At which pressure does ScNbO4 (P-4m2) reach a lattice parameter a of 3.4546 Å, within 0.0020 Å? We answer this with PBEsol calculations in Quantum ESPRESSO. The available settings are 0, 3, 6 and 12 GPa, and runs are limited to these.

At 0 GPa, the first result is 3.4806 Å. So far the result is too high. Given that pressure usually shortens the lattice parameters, 6 GPa is the natural next step, and it gives 3.4548 Å. This lies within the tolerance of the target, so the search ends after two runs.